Searching crystals that contain cobalt for a given mean nearest-neighbour distance

To find which of 11 crystals that contain cobalt reaches a mean nearest-neighbour distance of 2.22 Å (within 0.01 Å), I calculated candidates one after the other using PET-OMat-S in UPET.

The mean atomic mass was already known for every candidate, as listed below.

```
candidate,structure,mean atomic mass (u)
Co2NiCuSn2,Immm,80
CoCu2SiS4,I-42m,43
VCo6Si3Ge3,P6mm,54
Al6Co2CuPt3,Pmm2,77
Co3Ir2,Immm,112
CoNi5Cu2,Pm,60
Co4NiRh,P3m1,66
CoCuW2,P4/mmm,123
CoW2,fluorite,142
V2Co,antifluorite,54
RbCo2As2,I4/mmm,71
```

For crystals that contain cobalt, previous results suggest that the mean atomic mass and the mean nearest-neighbour distance mostly rise together. Candidates with a higher mean atomic mass should therefore have a larger mean nearest-neighbour distance, and I chose on that basis. The first candidate was Al6Co2CuPt3, and its mean nearest-neighbour distance came out as 2.54 Å. With the result too high, CoCu2SiS4 came next because of its lower mean atomic mass (43 u). It gave 2.22 Å. That puts it within the tolerance, so I stopped the search with this crystal.